Dependence of the density of MoSiGe (Pnma) on biaxial strain in the (001) plane

A series of PET-MAD-S 1.6 calculations with UPET was used to identify the biaxial strain in the (001) plane at which the density of MoSiGe (Pnma) comes to 7.205 g/cm³, within 0.020 g/cm³. Calculations are available only at the following settings: -1.2, 0, +1.2 and +2.4 %.

An initial calculation at 0 % yields 7.342 g/cm³. It is known that stretching a crystal usually lowers its density. As the value so far was too high, the search moved to +2.4 %, where the result was 7.062 g/cm³. The straight line through the last two points meets the target at roughly +1.2 %. We therefore ran +1.2 %, the nearest available setting, and obtained 7.200 g/cm³. With the target of 7.205 g/cm³ reproduced within the tolerance, the search is complete.